# Biaxial strain in the (001) plane required for a given Fermi velocity of ZrNbN2 (P4/mmm)

The aim is to find the biaxial strain in the (001) plane at which the Fermi velocity of ZrNbN2 (P4/mmm) reaches 9.2 ×10⁵ m/s, within 0.1 ×10⁵ m/s. This is determined by calculations with PBE in FLEUR MaX-R8.1. The geometries were taken from an earlier relaxation with PBEsol. Runs can be carried out at -4.5, -3, -1.5 and 0 % and at no other settings.

At 0 %, the first calculation yielded 8.8 ×10⁵ m/s.

A value that was too low was obtained with the first run, which used an extreme setting. Settings on one side only are left to be tried. -3 % was run next and yielded 9.2 ×10⁵ m/s.

With this result inside the tolerance, the search was concluded after two runs.